Which of 15 crystals of the Cu3Au type has a Fermi velocity of 9.6 ×10⁵ m/s, within 0.4 ×10⁵ m/s? This is answered by calculating the Fermi velocity of one candidate at a time, with PBE in GPAW. The calculations use structures that had first been relaxed with PBEsol. The search uses the mean atomic mass of each candidate, already known and given in this table.

| candidate | mean atomic mass (u) |
|---|---|
| Cd3Pd | 110.9 |
| AuSn3 | 138.3 |
| Ni3Pt | 92.8 |
| Co3Ir | 92.3 |
| LiAu3 | 149.5 |
| FeNi3 | 58.0 |
| PtW3 | 186.7 |
| AuPd3 | 129.1 |
| InPt3 | 175.0 |
| TaCo3 | 89.4 |
| InAg3 | 109.6 |
| Ni3Si | 51.0 |
| LaPd3 | 114.5 |
| TiCo3 | 56.2 |
| CoPd3 | 94.5 |

Among crystals of the Cu3Au type, earlier results suggest that a higher mean atomic mass mostly goes with a higher Fermi velocity. The search uses this to choose the next candidate.

The search starts with LaPd3, whose Fermi velocity turns out to be 7.4 ×10⁵ m/s. Too low, so the next choice is AuSn3, whose mean atomic mass is higher (138.3 u). The result is 9.7 ×10⁵ m/s. The search stops here, since this crystal is the one that was looked for.